## Matching a target band gap within a set of crystals that contain lithium

Which of 16 crystals that contain lithium has a band gap of 7.13 eV, to within 0.30 eV? To answer this, candidates are calculated one after another with r2SCAN+D3(BJ) in GPAW 26.7.0. Prior to these calculations, all structures were relaxed with PBEsol. The candidates are listed below together with their mean atomic mass, which is known beforehand.

| candidate | mean atomic mass (u) |
|---|---|
| LiPbF3 (cubic perovskite) | 54 |
| CaLiF3 (cubic perovskite) | 21 |
| LiPb (CsCl type) | 107 |
| LiZnAlF6 (P312) | 24 |
| LiIn3 (Cu3Au type) | 88 |
| Li3Au (Fm-3m) | 54 |
| Li2PbO3 (Cmc2_1) | 45 |
| Na2Li2SeO (R-3m) | 26 |
| Li2GaPTe (P4/mmm) | 48 |
| Li2ZnSnS4 (I-42m) | 41 |
| Li2AgSn (F-43m) | 60 |
| Li5Br4F (I4/mmm) | 37 |
| LiCu3O2 (R-3m) | 38 |
| Li2Te (antifluorite) | 47 |
| KLiS (P4/nmm) | 26 |
| Li3Sb (Fm-3m) | 36 |

Earlier results for crystals that contain lithium show that those with a higher mean atomic mass mostly have a smaller band gap. This guides the choice of candidates.

The search begins with LiIn3, which gives 0.00 eV.

Since the result is too low, the search moves to a lower mean atomic mass. The candidate CaLiF3, whose mean atomic mass is 21 u, gives 7.33 eV.

This result matches the target within the tolerance, so the crystal is the one being looked for. The search required two runs.